### Which of the crystals of space group I-42m that contain oxygen has the wanted elastic constant C13

The goal is to find, among 10 crystals of space group I-42m that contain oxygen, a crystal whose elastic constant C13 is 100.15 GPa to within 3.00 GPa. The elastic constant C13 was computed with PET-OMat-S in UPET, candidate by candidate. The table below lists the mean nearest-neighbour distance of each candidate, as known from earlier calculations.

| candidate | mean nearest-neighbour distance (Å) |
|---|---|
| Mg3BeO4 | 1.81 |
| Mn2AlAgO4 | 1.94 |
| Na3BiO4 | 2.16 |
| Li3VO4 | 1.84 |
| Be3CoO4 | 1.71 |
| Li3PO4 | 1.72 |
| CaBe3O4 | 1.75 |
| AlCd2AgO4 | 1.97 |
| BeCd3O4 | 1.89 |
| Zr2HfNbO8 | 2.06 |

Among crystals of space group I-42m that contain oxygen, the earlier data show mean nearest-neighbour distance and elastic constant C13 mostly moving in opposite directions: a larger mean nearest-neighbour distance usually means a lower elastic constant C13. The choice of candidates follows that.

The first candidate is Mg3BeO4, and its elastic constant C13 comes out at 103.92 GPa. That's above the target. Next is BeCd3O4, whose mean nearest-neighbour distance is larger at 1.89 Å, and it gives 100.54 GPa. This crystal fits 100.15 GPa, which means the search is over after two runs.